### Which of the crystals that contain magnesium has the wanted formation energy

We search 13 crystals that contain magnesium for one with a formation energy of -0.476 eV/atom, within 0.060 eV/atom. Each candidate is calculated separately with PBEsol in VASP. Earlier calculations give the volume per atom of each candidate. They are listed below.

| candidate | structure | volume per atom (Å³) |
|---|---|---|
| Mg3CdH6F2 | Amm2 | 10.85 |
| LaMg2TaN4 | I-4m2 | 12.66 |
| MgZn2SnO4 | P3m1 | 13.26 |
| MgZnCd2Te4 | P222_1 | 32.32 |
| BaMg2 | P6_3/mmc | 32.36 |
| Mg2GeSn5O8 | Pm | 14.87 |
| Mg2N2O7 | C2/m | 9.20 |
| MgWS4 | P2/c | 19.97 |
| Mg3Zn3Ga4N8 | C2 | 11.72 |
| Mg4PbBi2P2 | P4/mmm | 27.19 |
| Mg3AsP | P-3m1 | 20.09 |
| Mg3AlGaO6 | R3m | 10.87 |
| Mg2Zn2Te2SeS | Pm | 26.26 |

We use a trend from earlier results for crystals that contain magnesium: where the volume per atom is larger, the formation energy is mostly higher. The first candidate is MgWS4. Its formation energy comes out as -0.651 eV/atom. That falls short. A larger volume per atom should help, so we take Mg2Zn2Te2SeS with 26.26 Å³. It yields -0.766 eV/atom. Mg2Zn2Te2SeS goes the wrong way, against the rule of thumb. The volume per atom alone does not decide the result. Since the result is too low, the next candidate has a larger volume per atom: MgZnCd2Te4, at 32.32 Å³, giving -0.487 eV/atom. That matches -0.476 eV/atom. The search ends after three runs.